The question addressed here is the pressure needed for the volume per atom of AlN (wurtzite) to reach 9.81 Å³ within 0.06 Å³. It is answered by LDA calculations run in the unnamed plane-wave code. Calculations are available only at -2, -1, 0, 0.9, 2.1, 4.5, 9, 15, 22.5 and 30 GPa.

The first run, at 0 GPa, gives 10.21 Å³.

So far the value is too high. It is known that pressure lowers the volume per atom. The next run accordingly used 9 GPa and obtained 9.81 Å³. The value falls within the tolerance, which ends the search after two runs.